For NbN (WC type), the thickness of a film with (11-20) faces is sought at which the density of states near the Fermi level equals 0.56 states/eV per atom to within 0.01 states/eV per atom. Each run uses LDA in the unnamed plane-wave code. The available settings are limited to 5.8, 7.3, 8.8 and 10.2 Å.

The first run, at 5.8 Å, gives 0.59 states/eV per atom. With the extreme setting already giving too high a value, only settings in one direction are left to test. Next is 7.3 Å, with a result of 0.56 states/eV per atom. This run is within the tolerance, and the search concludes after two runs.